# Finding the biaxial strain in the (001) plane that gives Al3SbAs2 (I-4m2) the wanted minimum direct gap

Let's find, for Al3SbAs2 (I-4m2), the biaxial strain in the (001) plane at which the minimum direct gap is 1.026 eV, allowing 0.003 eV either way. The calculations are done with PBEsol in VASP 6.6.1. One thing to keep in mind is that the structures were relaxed beforehand with a different method, PBE. Before guessing, remember that the setting can only be -2, -1, 0, +1 and +2 %, because those are the runs we are able to do.

Our first run is at -1 %, and it returns 1.036 eV. Too high, then. With a single point there's no telling which direction helps, so we try -2 % and get 1.048 eV. From a linear estimate based on the last two runs, the target should be near -0.2 %, so the next run is at 0 %, the nearest available, giving 1.020 eV. So the search ends without a hit. -1 % and 0 % are neighbours, and 1.026 eV falls between their results, but neither is within the tolerance. The closer one is 0 %, at 1.020 eV. A straight line between the two reaches 1.026 eV at about -0.4 %.